Which of 10 crystals that contain zinc has an effective electron mass of 0.315 mₑ, within 0.010 mₑ, is determined by calculating the effective electron mass of one candidate at a time with r2SCAN in GPAW. Values of band gap for the candidates, as obtained in earlier calculations, are collected below.

\begin{tabular}{lrr}
\hline
candidate & structure & band gap (eV) \\
\hline
Zn2SeS & R3m & 2.04 \\
Mg3Zn3Te5S & P3m1 & 1.89 \\
Zn5Te4Se & Cm & 1.65 \\
HfZn4SiO8 & I-4 & 3.04 \\
Zn3CdTe2Se2 & P3m1 & 0.45 \\
ZnCu2SnSeS3 & C2 & 0.39 \\
ZnCdSiO4 & Imma & 2.29 \\
MgZnPI & Pmm2 & 1.83 \\
Zn2Pb2SeS3 & P3m1 & 0.89 \\
Zn2CdTe3 & Cmc2\_1 & 1.58 \\
\hline
\end{tabular}

Among crystals that contain zinc, a larger band gap has in earlier results mostly gone with a larger effective electron mass, and the choice is made accordingly.

The search begins with Zn2CdTe3, which gives 0.107 mₑ. Since the value falls short of the target, the search moves to a larger band gap and takes Zn2SeS (2.04 eV). Its result is 0.166 mₑ. The result is too low. The next candidate therefore has a larger band gap: ZnCdSiO4, at 2.29 eV, which gives 0.309 mₑ. The value is within the tolerance of the target, so this is the crystal that was looked for, and three runs were needed.